Bi8Te9 (R-3m): adjusting the biaxial strain in the (0001) plane to reach a given density

Using the unnamed code and rVV10, we look for the biaxial strain in the (0001) plane at which the calculated density of Bi8Te9 (R-3m) equals 7.545 g/cm³, allowing a deviation of 0.010 g/cm³. Only -2, -1, 0, +1 and +2 % are available as settings for the runs, and any answer must be chosen from among them.

Our first run is at 0 %, and it comes out at 7.604 g/cm³. Since the value is too high and stretching a crystal usually lowers its density, there is no need to test settings on the other side. The next run, at +1 %, produces 7.541 g/cm³.

This meets the target of 7.545 g/cm³ within the tolerance, and the search is complete. For an exact value of 7.545 g/cm³, interpolation between the runs gives a setting of about +0.94 %.